To find the pressure that brings the maximum zone-centre phonon frequency without LO shift of AlCu2Au (Heusler) to 265.16 cm⁻¹ (tolerance 1.00 cm⁻¹), we ran a series of PBEsol calculations in the unnamed plane-wave code. Only the settings 0, 2.5, 5 and 7.5 GPa are accessible in the present set of runs.

We started at 2.5 GPa, which gives 248.97 cm⁻¹. The value falls short of the target, and with a single run the direction is unknown. At 5 GPa, a second calculation gives 256.97 cm⁻¹. From a straight line through the two most recent points, the target lies at roughly 7.6 GPa. At 7.5 GPa, the closest setting available, we obtain 264.53 cm⁻¹. No further settings were tried, as this value falls within the tolerance. The search thus required three runs.

A full record of the runs, kept in the order of execution, is given in the table below.

| pressure (GPa) | max. phonon at Γ, no LO shift (cm⁻¹) |
|---|---|
| 2.5 | 248.97 |
| 5 | 256.97 |
| 7.5 | 264.53 |